The target is an effective electron mass of 0.103 mₑ, within 0.010 mₑ. There are 12 crystals that contain arsenic to choose from. Candidates are calculated one by one, using LDA in SIESTA. The crystal structures were relaxed beforehand with PBEsol. The band gap of every candidate is known from earlier calculations. Here they are.

\begin{tabular}{lrr}
\hline
candidate & structure & band gap (eV) \\
\hline
Ca2MgAs2H4O10 & P-1 & 3.8 \\
AlB3As4 & P-43m & 1.0 \\
Al2In2SbAsP2 & Pm & 0.4 \\
Al2SbAs & F-43m & 0.5 \\
Al2SbAs & Ima2 & 0.5 \\
Al3Ga2As4N & I-4m2 & 0.4 \\
Ga6In6SbAs2P9 & Pm & 0.3 \\
Al2InAs2P & I-4m2 & 1.2 \\
BAs & zinc blende & 1.3 \\
SrAgAs & P4\_2/mmc & 0.3 \\
Ga5SbAs2P2 & Cm & 0.4 \\
Al2AsP & R3m & 1.3 \\
\hline
\end{tabular}

Among crystals that contain arsenic, a larger band gap mostly goes with a larger effective electron mass. Earlier results show this. We use it to pick the next candidate.

The search begins with Ga5SbAs2P2. The effective electron mass is 0.042 mₑ.

The result is below the target. A crystal with a larger band gap is needed. Al2SbAs (F-43m) has a band gap of 0.5 eV, and it gives 0.094 mₑ.

The value lies within the tolerance. The crystal we wanted has been found.